# Ba2ZrTiO6 (Pmm2): finding the pressure that gives a target lattice parameter c

The aim is to find the pressure at which the lattice parameter c of Ba2ZrTiO6 (Pmm2) reaches 4.1966 Å, within 0.0060 Å. Calculations with PBE in SIESTA 5.4.2 are used to answer this. Runs can be performed at 0, 2, 4 and 6 GPa, and at no settings in between.

A first calculation at 0 GPa returns 4.2148 Å. At this point the result is too high. It is known that pressure usually shortens the lattice parameters. This points the search toward 4 GPa, where the value is 4.1603 Å. A linear estimate from the last two results places the target near 1.3 GPa, so the next run is at 2 GPa, the closest available setting. It yields 4.1864 Å. Both neighbouring settings, 0 GPa and 2 GPa, miss the tolerance, although the target of 4.1966 Å lies between their results. The search therefore reports 2 GPa as the closest, with 4.1864 Å. Interpolating linearly between the two results gives an estimate of about 1.3 GPa.